Which of 11 crystals of space group P4/mmm that contain platinum has a basal-plane Drude plasma energy of 8.2 eV, within 0.1 eV? The basal-plane Drude plasma energy is calculated with PBE in VASP 6.6.1, one candidate at a time.

Table: volume per atom for each candidate, taken from earlier calculations.

```
candidate,volume per atom (Å³)
Al2PtRh,14.14
CuPt,13.89
NiPt,13.40
Co2NiPt,12.22
CoPt,13.49
AgPt,16.54
NiAgPt2,15.00
Al5Pt,15.94
PtIr,15.05
FeNiPt2,13.75
PdPt,15.39
```

Guide for the search: in earlier results for crystals of space group P4/mmm that contain platinum, a larger volume per atom mostly came with a higher basal-plane Drude plasma energy. We start with NiPt and obtain 7.0 eV. Below the target: the next choice is Al5Pt, with a larger volume per atom of 15.94 Å³, giving 8.2 eV. That meets the tolerance. The search ends here after two runs.